At which pressure does the density of ScInN2 (R-3m) reach 6.72 g/cm³, within 0.01 g/cm³? Calculations with LDA in VASP answer this. We can compute results at 0, 2, 4 and 8 GPa, and at no other setting.

The first run, at 4 GPa, gives 6.85 g/cm³. The value so far is too high. It is known that pressure raises the density. The next run therefore used 0 GPa and gave 6.72 g/cm³. This is close enough to the target of 6.72 g/cm³. The search stops here.